Using UPET 0.3.1 with PET-OMat-S, a series of runs for TiTaNbN3 (P-6m2) was made to locate the strain along [11-20] under uniaxial stress that gives a volume per atom of 10.39 Å³ to within 0.01 Å³. At -1, 0, +1 and +2 %, and at no other setting, runs could be performed.

The first run, at 0 %, gives 10.44 Å³.

Given that stretching a crystal usually gives it more volume, and that the value so far is too high, the next setting is -1 %. It gives 10.39 Å³.

That is close enough to 10.39 Å³, and the search concludes after two runs.